The biaxial strain in the (010) plane at which SnO (Pmn2_1) has a minimum direct gap of 1.90 eV (tolerance 0.01 eV) is determined from a series of PBE+D3(BJ) calculations with VASP. Calculations are available only at -0.5, 0, +0.5 and +1 %.

Run 1: -0.5 %, result 1.83 eV. Run 1 was placed at a boundary setting and returned a value below the target. All remaining candidates lie on one side of it. The next run, at +0.5 %, returned 1.90 eV. The deviation from the target 1.90 eV is within the tolerance, so the search stops here.